## A worked example: number of layers and the band gap of HfSe2 (CdI2 type)

For HfSe2 (CdI2 type), we look for the number of layers that gives a band gap of 1.82 eV (within 0.01 eV). Calculations with PBE0@PBE in GPAW will tell us. All structures had already been relaxed with PBE+D3(BJ). The calculations here used those structures. We can only run the calculation at a fixed set of settings. These are 1, 2, 3 and 5 layers.

The first run is at 1 layer. It gives 1.99 eV. We started at the extreme setting. The value was too high. So we can only move in one direction, and 3 layers comes next. It gives 1.82 eV. That meets the tolerance. No further runs are needed.